The search covers 16 crystals that contain ruthenium, looking for one with a maximum zone-centre phonon frequency without LO shift of 321.7 cm⁻¹, within 20.0 cm⁻¹. Each candidate is calculated separately with SevenNet-0 in SevenNet 0.13.0. The table shows the volume per atom for every candidate, taken from earlier calculations.

| candidate | volume per atom (Å³) |
|---|---|
| Co3RuSiGe (Pm) | 12.00 |
| SrCaRu2O6 (I-42m) | 12.18 |
| Al2Ru (CdI2 type) | 14.46 |
| SrNbRu2O6 (Fm-3m) | 11.86 |
| Ru3PbO8 (Cmmm) | 11.81 |
| AlGaCoRu (P4mm) | 12.84 |
| NdRuO3 (cubic perovskite) | 12.48 |
| Ru11Mo (Pmm2) | 14.17 |
| SrPtRu (Imma) | 19.91 |
| NiRuSiGe (Pm) | 13.74 |
| Al2RuMo5 (P-4m2) | 15.27 |
| Nb3RuCN2 (I4mm) | 12.09 |
| Zn4CuRu (P6/mmm) | 13.76 |
| Al2CoRu (P4/mmm) | 12.68 |
| NiPdRuSi6 (I4mm) | 14.92 |
| RuW (WC type) | 15.12 |

The search is guided by earlier results for crystals that contain ruthenium, in which a larger volume per atom usually came with a lower maximum zone-centre phonon frequency without LO shift.

First up is Al2Ru, which gives 418.4 cm⁻¹. The value is above the target, so the next choice is Al2RuMo5, with a larger volume per atom of 15.27 Å³, and it gives 295.7 cm⁻¹. A straight line through the last two results puts the target at a volume per atom of about 15.10 Å³. Of the crystals left, RuW comes nearest, at 15.12 Å³, and gives 173.6 cm⁻¹. Contrary to the rule of thumb, RuW lands further from the target, a sign that volume per atom alone does not decide the outcome. We go on. Since the result is too low, the search turns to NiPdRuSi6, whose volume per atom is smaller at 14.92 Å³. Its result is 329.8 cm⁻¹. This is the crystal the search was looking for, found after four runs.